Finding a crystal with the right mean nearest-neighbour distance among crystals of two elements

We have 10 crystals of two elements, and we want the one whose mean nearest-neighbour distance comes to 2.476 Å, give or take 0.040 Å. Each candidate gets its own PBEsol calculation in Quantum ESPRESSO. The mean atomic mass is known for each crystal on the list:

| candidate | mean atomic mass (u) |
|---|---|
| Al4Co (I4/m) | 33.37 |
| Nb2S5 (I4/mmm) | 49.44 |
| Fe2Ni (Cmme) | 56.79 |
| CuIr (NiAs type) | 127.88 |
| MgC2 (rutile) | 16.11 |
| V3Ag (Cu3Au type) | 65.17 |
| FeB4 (Pnnm) | 19.82 |
| TiSi (NiAs type) | 37.98 |
| RbC8 (P6/mmm) | 20.17 |
| MgPb (Pmma) | 115.75 |

For crystals of two elements, earlier results suggest that a higher mean atomic mass mostly goes with a larger mean nearest-neighbour distance. That tells us which candidate to try.

We start with Fe2Ni, and its mean nearest-neighbour distance comes out as 2.400 Å.

This is below the target. The next crystal is MgPb, whose mean atomic mass of 115.75 u is higher. It gives 3.200 Å.

A straight line through the two latest results crosses the target at a mean atomic mass of about 62.39 u. So we pick V3Ag, with 65.17 u, and get 2.702 Å.

One thing to write down before we move on: this search finished without a hit. The rule we searched by and the numbers so far both point to a mean atomic mass between 56.79 u and 65.17 u, yet none of the candidates left untried has one in that range. Of everything we ran, Fe2Ni came closest, at 2.400 Å.